At which biaxial strain in the (001) plane does Hf3SnO8 (Amm2) have a minimum direct gap of 2.69 eV, within 0.04 eV? To find out, we run PBE calculations in SIESTA at several settings. The calculations use crystal structures that had already been relaxed with another method, LDA. Here the available settings are 0, +1.2, +2.4 and +3.6 %, and results exist for no others.

We begin at 0 % and obtain 3.22 eV. We started at one end of the available settings, and the value there is too high. Only the settings on the opposite side can help, so the next run uses +2.4 % and yields 2.70 eV. Since this lies within the tolerance of the target value, we stop here, having made two runs in total.